The question here is which strain along [100] under uniaxial stress gives SiGe2Sn (P-4m2) a maximum zone-centre phonon frequency without LO shift of 340.6 cm⁻¹, within 0.8 cm⁻¹. It is answered by a series of GFN1-xTB calculations in tblite 0.8.0. Calculations are available only at the settings -3, -2, -1 and 0 %.

Starting at -2 %, the calculation produces 344.0 cm⁻¹. This is too high. A single run does not show which way the setting should move, so a second run is made at -3 %. It gives 349.8 cm⁻¹. The last two results, joined by a straight line, point to about -1.4 %. Since the nearest available setting is -1 %, the next run is made there. It gives 340.1 cm⁻¹. This meets the target of 340.6 cm⁻¹ within the tolerance, and the search concludes after three runs.

The table below lists all runs described above, in the order in which they were carried out.

\begin{tabular}{lr}
\hline
strain (\%) & max. phonon at Γ, no LO shift (cm⁻¹) \\
\hline
-2 & 344.0 \\
-3 & 349.8 \\
-1 & 340.1 \\
\hline
\end{tabular}